Target: a mean nearest-neighbour distance of 2.0772 Å for ZrTi2VN4 (P2/m), within 0.0030 Å. The setting varied is biaxial strain in the (010) plane, and each run is carried out with PBEsol in VASP. The workflow supports runs at the following settings only: -2, -1, 0, +1 and +2 %.

At 0 %, the initial run yields 2.1103 Å.

At this point the result is too high. It is known that stretching a crystal usually moves its atoms apart, so the search moves to -1 %, obtaining 2.0948 Å.

Drawing a straight line through the two most recent points suggests about -2.1 %. The closest setting that can be used is -2 %, yielding 2.0782 Å.

The result is close enough to 2.0772 Å, and the search stops here after three runs.